I want the band gap of Si5GeN8 (Pm) to come to 4.9 eV, within 0.1 eV, and I search for the biaxial strain in the (001) plane that achieves this with HSE06@PBE calculations in GPAW 26.7.0. I took crystal structures that had already been relaxed with PBE. Keep in mind that the calculations cover just 0, +1.5, +3 and +4.5 %. Values in between were not computed.

I start at 0 % and get 5.4 eV. My first run already used a setting at one end of the range, and its value came out too high. That leaves only settings on one side, so I try +3 % next. It gives 4.9 eV. Close enough: the search finishes here, after two runs in total.